**Finding the share of V replaced by Nb at which V3Ga (Pm-3n) reaches a target lattice parameter a**

The question is which share of V replaced by Nb gives V3Ga (Pm-3n) a lattice parameter a of 4.811 Å, with a tolerance of 0.020 Å. PBE calculations in GPAW 26.7.0 settle it. The choice is limited to 0, 16.7, 50 and 100 %, since calculations are possible at these settings and at no others.

A first run at 16.7 % yields 4.870 Å. That lies above the target. To find the direction, a second run is made at 100 %, and it gives 5.175 Å. A linear estimate puts the target at roughly 1 %, so the next run is at 0 %, the closest setting. It gives 4.798 Å. Since the result is within the tolerance, the search ends.